Setting the minimum direct gap of ZrTiO4 (Cmmm) by variation of biaxial strain in the (100) plane

Calculations (PBEsol, ABINIT 10.8.3) are used to find at which biaxial strain in the (100) plane the minimum direct gap of ZrTiO4 (Cmmm) equals 2.19 eV, to within 0.01 eV. Runs are possible only at the following settings: -1.6, -0.8, 0, +0.8 and +1.6 %.

Starting at 0 %, a value of 2.27 eV is found. The value is above the target. A second run at -1.6 % is made to find the direction and gives 2.35 eV. The last two runs, joined by a straight line, put the target near +1.60 %. At +1.6 %, the nearest available setting, 2.20 eV is obtained. The value is within the tolerance, and the search was stopped here, after three runs.

The runs described above are tabulated below in order of execution.

| strain (%) | minimum direct gap (eV) |
|---|---|
| 0 | 2.27 |
| -1.6 | 2.35 |
| 1.6 | 2.20 |